Among 12 crystals of space group Fm-3m, we look for one with an elastic constant C11 within 10 GPa of 92 GPa. Calculations with MACE-MPA-0 in MACE 0.3.16 are run for one candidate at a time. For each candidate the formation energy is already known from earlier calculations:

| candidate | formation energy (eV/atom) |
|---|---|
| Sr2ZnTeO6 | -2.16 |
| FeNi6Pt | -0.06 |
| Ba2GaOsO6 | -2.10 |
| Ca2FeH6 | -0.60 |
| K2TaI6 | -1.05 |
| Cd6Mo | 0.18 |
| Cs2TaNbO6 | -2.43 |
| Sc6Al2O | -0.93 |
| K2TaSbO6 | -2.26 |
| HfTaPb2O6 | -2.47 |
| Ba2ZrTiSe6 | -1.49 |
| Ba3Sb | -0.29 |

Earlier results for crystals of space group Fm-3m show that those with a higher formation energy mostly have a lower elastic constant C11. This guides the choice.

Our first choice is K2TaI6, and its elastic constant C11 is 17 GPa. The value falls short of the target, which points to a crystal with a lower formation energy. Ba2GaOsO6 has -2.10 eV/atom, and its calculation gives 190 GPa. The linear estimate from the last two results is a formation energy of about -1.51 eV/atom. Of the crystals left, Ba2ZrTiSe6, at -1.49 eV/atom, is nearest, and it gives 88 GPa. This crystal meets the target of 92 GPa within the tolerance, so it is the one we wanted.